Among 10 crystals that contain indium, one with a shear modulus of 107.3 GPa within 1.0 GPa is sought. Each candidate is calculated separately using MACE-MPA-0 in MACE. From earlier calculations, the volume per atom of each candidate is known. The values are given in the following table.

| candidate | volume per atom (Å³) |
|---|---|
| In6SbAs4P (R3) | 30.0 |
| Sc3AlIn3N7 (Cm) | 11.7 |
| GaIn4P5 (R3m) | 25.6 |
| In3Cu4Sn (Pmm2) | 18.3 |
| InPbS2 (P4/mmm) | 25.2 |
| SrIn2SbP (P6_3mc) | 31.0 |
| Ga2InB2P5 (I-4m2) | 17.6 |
| AlInP6O18 (P1) | 13.1 |
| In4B2Sb3As3 (C2) | 26.0 |
| InTlP2 (R3m) | 27.3 |

Earlier results for crystals that contain indium show that those with a larger volume per atom mostly have a lower shear modulus. This was used to guide the choice. The first calculation is for InTlP2 and gives 20.8 GPa. The value is below the target, and Sc3AlIn3N7, with a smaller volume per atom of 11.7 Å³, is tried next. It gives 107.1 GPa. Sc3AlIn3N7 gives 107.1 GPa and meets the target after two runs.